SnSeS (P3m1): reaching a set volume per atom by adjusting strain along [11-20] under uniaxial stress

The aim of this search is the strain along [11-20] under uniaxial stress that brings the volume per atom of SnSeS (P3m1) to 23.534 Å³ within 0.009 Å³. All runs use PBEsol+D3 in SIESTA. For this question I am limited to the settings 0, +1.2, +2.4 and +3.6 %, and I cannot place runs between them.

My first calculation was at 0 %. The result is 23.470 Å³. The value so far was too low. Since stretching a crystal usually gives it more volume, I moved to +2.4 %, on the side this points to, and obtained 23.597 Å³. A straight line through the last two runs reaches the target at about +1.2 %. The nearest available setting is +1.2 %, which gives 23.532 Å³. Since this is within the tolerance, no further runs were needed.

I have collected every run mentioned above in the following table, in the order in which I made them.

| strain (%) | volume per atom (Å³) |
|---|---|
| 0 | 23.470 |
| 2.4 | 23.597 |
| 1.2 | 23.532 |